Problem: at which pressure does the lattice parameter c of NaBiO3 (R-3) reach 15.431 Å, within 0.040 Å? I answer this with PBE calculations in GPAW. The settings available to me are 0, 1.5, 3, 4.5 and 6 GPa, and nothing in between.

The first run, at 0 GPa, gives 16.284 Å. 3 GPa is the next setting I try, because the value is too high and pressure usually shortens the lattice parameters. It yields 15.752 Å.

From the last two points, a straight line gives roughly 4.8 GPa. The closest setting I can use is 4.5 GPa, and it gives 15.532 Å. Still not far enough. I move on to 6 GPa and obtain 15.335 Å. Since 4.5 GPa and 6 GPa are adjacent settings whose results straddle the target of 15.431 Å, and both fall outside the tolerance, no setting succeeds. I report 6 GPa as the closest, with 15.335 Å, and an interpolated estimate of about 5.3 GPa.

All runs from the steps above are listed below in the order I made them.

| pressure (GPa) | c (Å) |
|---|---|
| 0 | 16.284 |
| 3 | 15.752 |
| 4.5 | 15.532 |
| 6 | 15.335 |